Which of these 17 crystals of three elements has a longitudinal speed of sound of 8.438 km/s? We accept anything within 0.200 km/s and check candidates one by one with PET-OMat-S calculations in UPET.

The table below lists the mean nearest-neighbour distance for each candidate, taken from earlier calculations.

| candidate | structure | mean nearest-neighbour distance (Å) |
|---|---|---|
| FeCo4Ni3 | P-4m2 | 2.47 |
| HfTa2N3 | P-3m1 | 2.22 |
| HfTiGe2 | R-3m | 2.63 |
| ZnCd2Te3 | I-4m2 | 2.78 |
| Ga5P4N | Imm2 | 2.23 |
| HfMo2N3 | P-3m1 | 2.21 |
| TiNiSi2 | P4/mmm | 2.60 |
| Fe3Ni2Pd | C2/m | 2.49 |
| ZnCdO2 | P-4m2 | 2.07 |
| HgZnTe2 | P6_3mc | 2.73 |
| Ga2HgTe4 | I-4 | 2.71 |
| Hg2SeS | I-42d | 2.63 |
| NiCu2Pt | Cm | 2.57 |
| Si2SnC3 | P3m1 | 1.93 |
| NbCr4N5 | Immm | 2.05 |
| CoNiPd | P3m1 | 2.50 |
| TiRuS4 | Cmmm | 2.36 |

For crystals of three elements, earlier results suggest that a larger mean nearest-neighbour distance mostly goes with a lower longitudinal speed of sound. That tells us which candidate to try.

1. First up is Ga5P4N, with a longitudinal speed of sound of 6.026 km/s.
2. With the value below the target, Si2SnC3 is tried next for its smaller mean nearest-neighbour distance of 1.93 Å. The result is 8.523 km/s.

That matches the target of 8.438 km/s, and we can stop after two runs.